We want to know the biaxial strain in the (0001) plane for which the volume per atom of LuAl2BiO6 (R3) comes to 10.77 Å³ within 0.04 Å³. Calculations with SevenNet-0, carried out in SevenNet 0.13.0, will tell us. The calculations in this exercise can only be run at the following settings: -2.4, -1.2, 0, +1.2 and +2.4 %.

Our first run is at +1.2 %, and it comes out at 10.95 Å³. Our current result is too high, and we know that stretching a crystal usually gives it more volume. This tells us which side of the range to search, and the next run, with -1.2 %, gives 10.60 Å³. A linear estimate from the last two runs puts the target at roughly 0.0 %. The nearest setting available is 0 %, which gives 10.77 Å³. This meets the target of 10.77 Å³ within the tolerance, and the search is complete.

The following table gathers the runs just described, keeping the order in which they were done.

| strain (%) | volume per atom (Å³) |
|---|---|
| 1.2 | 10.95 |
| -1.2 | 10.60 |
| 0 | 10.77 |